# Biaxial strain in the (001) plane as a control on the density of GaIn2Sb3 (I-4m2)

The task: find the biaxial strain in the (001) plane at which GaIn2Sb3 (I-4m2) has a density of 5.222 g/cm³, within 0.007 g/cm³. We calculate with PET-OMat-S in UPET. Runs are available at 0, +1, +2 and +3 % and at no other setting, so the answer must be one of these.

We begin at 0 %, which gives 5.362 g/cm³. The value so far is too high. Since stretching a crystal usually lowers its density, we move to +1 %, which gives 5.313 g/cm³. The last two runs, joined by a straight line, put the target at about +2.9 %. We take +3 % as the nearest setting and find 5.223 g/cm³. The result matches 5.222 g/cm³ within the tolerance, which ends the search.